Locating a desired maximum zone-centre phonon frequency without LO shift among crystals that contain selenium

Which of 11 crystals that contain selenium has a maximum zone-centre phonon frequency without LO shift of 147.1 cm⁻¹, within 10.0 cm⁻¹? Candidates were calculated one after another with PET-OMat-S in UPET. Earlier calculations provide the volume per atom for every candidate, as given below.

| candidate | volume per atom (Å³) |
|---|---|
| Pb2SeS (P3m1) | 35.242 |
| Mg2HgSeS2 (P3m1) | 25.603 |
| Cu2GePbSe4 (I-4) | 26.045 |
| ScZn2CuSe4 (I-42m) | 24.203 |
| Mg3Zn2Hg3Se8 (Cmm2) | 27.448 |
| CdSnTeSe (R3m) | 28.552 |
| Lu3Sc5Se (P-62m) | 24.824 |
| KLaSn2Se6 (P4/mmm) | 30.028 |
| NiCuSe2S2 (P2/m) | 17.575 |
| Mg2Be2TeSe3 (R3m) | 23.517 |
| Mg2Cd2TeSe3 (Cm) | 29.996 |

In earlier results for crystals that contain selenium, those with a larger volume per atom were mostly found to have a lower maximum zone-centre phonon frequency without LO shift, and the candidates were selected accordingly.

We began with NiCuSe2S2, whose maximum zone-centre phonon frequency without LO shift comes out as 392.8 cm⁻¹. Being too high, the value calls for a larger volume per atom. For Mg3Zn2Hg3Se8, with 27.448 Å³, the result is 294.2 cm⁻¹. Next, Pb2SeS was chosen for its larger volume per atom of 35.242 Å³, since the previous value was too high. It yields 150.8 cm⁻¹. This crystal is therefore the one sought, and the search ended after three runs.